This search aimed to find, among 11 crystals of four elements, one whose volume per atom came within 0.700 Å³ of 14.004 Å³. Each candidate was calculated in turn with PBE using VASP 6.6.1.

The search made use of the mean atomic mass, known for every candidate, as listed in the following table.

```
candidate           mean atomic mass (u)
InAuTeSe (P3m1)                    129.6
La3Ti2N3O4 (I-4m2)                  51.5
LiAgGeO3 (Pmm2)                     39.2
Cd3CoCu3Ag (P4mm)                   86.8
BaLaBi2Sb2 (Cm)                    156.3
CaHfPd4P4 (C2/m)                    76.8
LaLuNb2O8 (C2)                      52.3
TaPb2BiO6 (I4/m)                    90.0
Al5In2As6P (Cm)                     60.4
AlGaCu2Se4 (I-4)                    67.5
ZrTa2WSi4 (Pmm2)                    93.7
```

In selecting candidates, I relied on the trend found earlier for crystals of four elements: those with a higher mean atomic mass mostly showed a larger volume per atom.

The calculation for InAuTeSe, the first candidate, gave 31.716 Å³.

The result was too high. A candidate with a lower mean atomic mass was therefore chosen, La3Ti2N3O4 at 51.5 u, and it gave 13.486 Å³.

It was thus the crystal the search had aimed at, and no further candidates were examined.